**Identifying a crystal with a given band gap among crystals that contain germanium**

Which of 10 crystals that contain germanium has a band gap of 6.02 eV (tolerance 0.10 eV)? Candidates are evaluated sequentially with HSE06 in PySCF. The calculations used structures relaxed at the r2SCAN level.

For guidance, the already known mean atomic mass of the candidates is tabulated below.

| candidate | mean atomic mass (u) |
|---|---|
| GeSe (rock salt) | 75.80 |
| SiGe (P-3m1) | 50.36 |
| ZnCu2GeS4 (I-42m) | 49.17 |
| Si5Ge2Sn (Amm2) | 50.55 |
| BaGeO3 (cubic perovskite) | 51.59 |
| GeC (P6_3mc) | 42.32 |
| ZnCu2GeSe4 (I-42m) | 72.62 |
| SiGeO4 (F-43m) | 27.45 |
| Ca3GeO (Pm-3m) | 41.77 |
| SiGe (zinc blende) | 50.36 |

The selection is guided by earlier results for crystals that contain germanium: in these, the band gap mostly falls as the mean atomic mass rises.

Starting with SiGe (P-3m1), the band gap is 0.69 eV.

The value falls short of the target. SiGeO4, whose mean atomic mass is lower at 27.45 u, is calculated next. It gives 6.05 eV.

With this result, the crystal matching the target of 6.02 eV is found.